### Hunting for a particular maximum gap near the Fermi level among gallium-doped crystals

Which of 9 gallium-doped crystals has a maximum gap near the Fermi level of 1.43 eV, to within 0.04 eV? To find out, the maximum gap near the Fermi level is calculated for one candidate at a time with r2SCAN in VASP 6.6.1. The distance to the site's neighbours of every candidate is known from earlier calculations and is listed here.

| candidate | crystal structure | defect | mean distance to neighbours (Å) |
|---|---|---|---|
| MgSnAsP | I2_12_12_1 | Ga-doped, cell of 32 atoms | 2.4267 |
| ZnCd3Se4 | P-43m | Ga-doped, cell of 32 atoms | 2.4877 |
| AlInAsP | P3m1 | Ga-doped, cell of 36 atoms | 2.4629 |
| CdZnS2 | P-4m2 | Ga-doped, cell of 32 atoms | 2.3603 |
| CdAs2 | I4_122 | Ga-doped, cell of 24 atoms | 2.6352 |
| SiO2 | P4_2/mnm | Ga-doped, cell of 24 atoms | 1.9115 |
| Mg3CdO4 | P-4m2 | Ga-doped, cell of 32 atoms | 1.8883 |
| CdS | wurtzite | Ga-doped, cell of 36 atoms | 2.3577 |
| Zr3Ge3N8 | C2 | Ga-doped, cell of 28 atoms | 2.0185 |

Among gallium-doped crystals, a larger distance to the site's neighbours has usually gone together with a smaller maximum gap near the Fermi level. That pattern steers the search.

Beginning with Ga-doped CdZnS2, we obtain a maximum gap near the Fermi level of 1.83 eV. To bring the value down, the next choice has a larger distance to the site's neighbours: Ga-doped MgSnAsP, at 2.4267 Å, giving 1.43 eV. With that result, the search has found its crystal, after two runs.